Crystals of three elements: selection by minimum direct gap

Which of 12 crystals of three elements has a minimum direct gap of 3.83 eV, within 0.20 eV? Candidates are run in turn with HSE06 in PySCF. Relaxation of the structures had been done separately with r2SCAN. The table below gives the mean atomic mass of every candidate, known in advance.

```
candidate         structure  mean atomic mass (u)
GaIn3N4                P3m1                 58.78
Al2SbAs               P-4m2                 62.66
RbClO3                  R3m                 33.78
CsLi3S2               P-3m1                 36.31
SnPb3S4                Cmmm                108.57
GaAl3N4               P-4m2                 25.84
B2SbAs                  R3m                 54.58
CsCu3S2               P-3m1                 64.61
SiGeO4                 Cmmm                 27.45
SrSnO3     cubic perovskite                 50.87
Al2AsP               Pmn2_1                 39.96
CuAgS                  Cmcm                 67.83
```

Earlier results for crystals of three elements show that those with a higher mean atomic mass mostly have a smaller minimum direct gap. This guides the choice of candidates. The search begins with CuAgS, for which the result is 0.84 eV. The result is too low. RbClO3, with a lower mean atomic mass (33.78 u), follows and gives 6.85 eV. A straight line through the last two results puts the target at a mean atomic mass of about 50.89 u. Of the remaining candidates, SrSnO3 (50.87 u) is nearest. It gives 3.37 eV. This is too low, so a crystal with a lower mean atomic mass is next: Al2AsP, with 39.96 u. It gives 2.15 eV. Al2AsP deviates from the expected trend: its value moved away from the target. Mean atomic mass alone does not determine the outcome. Continuing. Since the result is below target, CsLi3S2 is chosen for its lower mean atomic mass of 36.31 u. It gives 3.77 eV. The value agrees with 3.83 eV within tolerance, which identifies this crystal as the one being searched for.